Target: a mean nearest-neighbour distance of 2.5895 Å for WAs2 (C2/m), to within 0.0003 Å, by varying the biaxial strain in the (001) plane. Calculations were done with CHGNet 0.3.0 in the chgnet package. The settings open to us are limited to -1, -0.5, 0, +0.5 and +1 %.

At 0 % the result is 2.5873 Å. The current value is too low. As stretching a crystal usually moves its atoms apart, +0.5 % is the sensible next step, and it gives 2.5889 Å.

That step went the right way but not far enough, so we moved on to +1 %, which gives 2.5897 Å. This is close enough to 2.5895 Å, and the search ends after three runs. By interpolation, the value 2.5895 Å itself lies at about +0.875 %.